### Determination of the share of Al replaced by In that gave Al3GaO6 (Cm) the wanted formation energy

The task was to find the share of Al replaced by In at which the formation energy of Al3GaO6 (Cm) reached −1.9041 eV/atom, within 0.0600 eV/atom. This was determined with PBE calculations in VASP. The available runs covered 0, 33.3, 66.7 and 100 %, and nothing in between or beyond.

The starting point was 100 %. The result was −1.5805 eV/atom. The search started from an end setting, where the value was found to be too high. This left settings on one side only. 66.7 % followed and yielded −1.8954 eV/atom. That value lay within the tolerance, and the search was closed.